# Search over strain along [100] under uniaxial stress for a target band gap of Si2N2O (Cmc2_1)

This section finds the strain along [100] under uniaxial stress giving Si2N2O (Cmc2_1) a band gap of 5.35 eV, within 0.02 eV, using SCAN calculations in VASP. Input structures: relaxed with PBE. Calculations are available only at -2, -1, 0, +1 and +2 %.

A first calculation at 0 % gives 5.38 eV. This is too high. A single run does not show which direction lowers the value, so a second run is made at +2 %. It gives 5.19 eV.

The target falls between the values obtained at 0 % and +2 %, so the next run is at +1 %. Result: 5.29 eV. Result: no setting within the tolerance. Neighbouring settings 0 % and +1 % give values on either side of 5.35 eV. The nearer one is 0 %, at 5.38 eV. Interpolating linearly, 5.35 eV would be reached at about +0.3 %.